A target bulk modulus among crystals of space group P-42m

Which of 14 crystals of space group P-42m has a bulk modulus of 56.76 GPa, within 2.00 GPa? The bulk modulus is calculated with PBE in GPAW, one candidate at a time. Earlier calculations give the volume per atom for each candidate, as listed below.

| candidate | volume per atom (Å³) |
|---|---|
| Zn2CdHgS4 | 23.106 |
| In4Sb2AsP | 31.798 |
| AlGaIn2Sb4 | 32.951 |
| Y4P2Se2S | 31.203 |
| AlGaIn2As4 | 26.422 |
| Si6SnPb | 24.372 |
| Si6SnC | 19.055 |
| SiGe5C2 | 17.224 |
| Si2Ge5C | 19.784 |
| Si6GeSn | 22.572 |
| In4SbAs2P | 30.191 |
| Al4SbAsP2 | 23.659 |
| In4SbAsP2 | 29.373 |
| ZnCdHg2S4 | 24.860 |

Previous results for crystals of space group P-42m suggest a link: a larger volume per atom mostly comes with a lower bulk modulus. The choice of candidates follows this. The first calculation, for In4SbAs2P, gives 48.23 GPa. Too low. The search moves to a smaller volume per atom and takes AlGaIn2As4 (26.422 Å³). Its result is 55.46 GPa. That settles it: this is the crystal that was looked for.